The goal is a density of 3.947 g/cm³, within 0.100 g/cm³. There are 11 crystals that contain iodine to choose from, and each is calculated with PBE in the unnamed code only when needed.

Each candidate's mean atomic mass is given below. It does not need to be calculated:

<table>
<tr><th>candidate</th><th>mean atomic mass (u)</th></tr>
<tr><td>B2SbI3 (P4/mmm)</td><td>87.3</td></tr>
<tr><td>KI (rock salt)</td><td>83.0</td></tr>
<tr><td>Na2I (I4/mmm)</td><td>57.6</td></tr>
<tr><td>TaI3 (P4/mbm)</td><td>140.4</td></tr>
<tr><td>YTaTe2I (P4/mmm)</td><td>130.4</td></tr>
<tr><td>NaI2 (fluorite)</td><td>92.3</td></tr>
<tr><td>SrAgI3 (P6/mmm)</td><td>115.2</td></tr>
<tr><td>LiI (rock salt)</td><td>66.9</td></tr>
<tr><td>MgBe2I6 (R-3)</td><td>89.3</td></tr>
<tr><td>MgSI (P4/mmm)</td><td>61.1</td></tr>
<tr><td>AgSn2SeI3 (P1)</td><td>115.0</td></tr>
</table>

Earlier results for crystals that contain iodine show that those with a higher mean atomic mass mostly have a higher density, and this guides the choice.

We start with MgSI. Its density comes out as 2.608 g/cm³. Too low. A higher mean atomic mass is needed, so NaI2 (92.3 u) is next, giving 3.939 g/cm³. This crystal matches the target of 3.947 g/cm³ within the tolerance, so it is the one we were looking for.